The target is a density of 4.83 g/cm³ for MgGeSe3 (R3c), with a tolerance of 0.02 g/cm³. The share of Ge replaced by Si is varied between runs, each calculated with PBEsol in Quantum ESPRESSO. At settings other than 0, 25, 50, 75 and 100 %, no runs could be done.

A first run is made at 50 %. It gives 4.77 g/cm³. The result falls short of the target, and one run alone does not show which way the setting should change. A second run at 100 % gives 4.58 g/cm³. A straight line through the last two runs reaches the target at about 34 %. The nearest available setting is 25 %, which gives 4.87 g/cm³. The target of 4.83 g/cm³ falls between the results for 25 % and 50 %, two adjacent settings, and outside the tolerance of both. The result for 25 %, 4.87 g/cm³, is the closer. Connecting the two results by a straight line gives about 35 % as the point where the target is reached.

The following table records each run in the sequence in which it was made.

```
share replaced (%)  density (g/cm³)
50                             4.77
100                            4.58
25                             4.87
```